Let us find, among 10 crystals of space group P-3m1, one whose elastic constant C33 is 452.15 GPa within 20.00 GPa. We calculate the candidates one by one with PBEsol in the unnamed code. Here is the volume per atom of each candidate, taken from earlier calculations.

```
candidate   volume per atom (Å³)
AgPtBi2                   23.845
Pb3SeS2                   26.580
Ir3Si2                    14.010
In2Se3                    25.798
Y2S3                      22.560
Ba3ZrHf2O9                14.452
TaMo3N4                   10.002
Zr2NbC2N                  11.831
TaNbC                     13.717
Cs5RbI6                   54.454
```

For crystals of space group P-3m1, earlier results show the volume per atom and the elastic constant C33 mostly moving in opposite directions, so a larger volume per atom suggests a lower elastic constant C33. That guides our choice.

Starting with Ba3ZrHf2O9, we get 287.03 GPa.

This is too low, so a crystal with a smaller volume per atom is chosen next: Zr2NbC2N, with a volume per atom of 11.831 Å³. It gives 483.02 GPa.

Since the result exceeds the target, the next candidate has a larger volume per atom. This is TaNbC (13.717 Å³), which gives 478.77 GPa.

That's above the target. Next is Ir3Si2, whose volume per atom is larger at 14.010 Å³, and it gives 313.83 GPa.

At this point the exercise has a clear outcome. Following the rule, the wanted crystal should have a volume per atom from 13.717 Å³ to 14.010 Å³, but no untried candidate lies in that interval. Of the crystals we did compute, TaNbC came nearest, with 478.77 GPa. In all, the search took four runs.